I want the strain along [100] under uniaxial stress at which TiWO5 (Pmc2_1) has a band gap of 0.918 eV, to within 0.010 eV. The runs are PBEsol calculations in GPAW. I can only run the calculations at -0.75, 0, +0.75 and +1.5 %.

At 0 % the first run gives 0.836 eV. Too low, and the direction is unknown after one run. Second run at +1.5 %: 0.691 eV. Drawing a straight line through the last two results, I expect the target near -0.85 %. I run the closest setting, -0.75 %, and get 0.919 eV. This is close enough to 0.918 eV, and the search ends.